The question was at which biaxial strain in the (111) plane the mean nearest-neighbour distance of ZnO (zinc blende) would reach 1.951 Å, within 0.002 Å, and we answered it with PBEsol calculations in Quantum ESPRESSO. Only the settings -3, -2, -1 and 0 % are admissible for the calculations.

The first run, at -1 %, gave 1.964 Å. Since stretching a crystal usually moves its atoms apart, and our value was too high, we went to -2 % next. It came out at 1.956 Å. The linear estimate from the last two runs put the target at about -2.6 %, so we went to -3 %, the nearest available setting. That gave 1.948 Å. No available setting gave a result within the tolerance of the target. The two neighbours -3 % and -2 % straddled 1.951 Å, and -3 % was the closer of them, with 1.948 Å. A straight line through both results crossed the target near -2.6 %.